At which pressure does the change in volume per atom of Al3Ga3AsP5 (P1) reach -2.06 %, within 0.10 %? Calculations with SevenNet-l3i5 in SevenNet are used to find out. Runs can be performed at 0.5, 1, 1.5 and 2 GPa and at no other settings.

At 1.5 GPa, the starting point, the result is -1.83 %. The result lies above the target. To learn which way to move, a second run is made at 2 GPa. It gives -2.39 %. The results for 1.5 GPa and 2 GPa, two neighbouring settings, enclose the target of -2.06 %, yet neither is within the tolerance. No setting is found. The best available is 1.5 GPa, with -1.83 %. Linear interpolation between the two suggests about 1.71 GPa.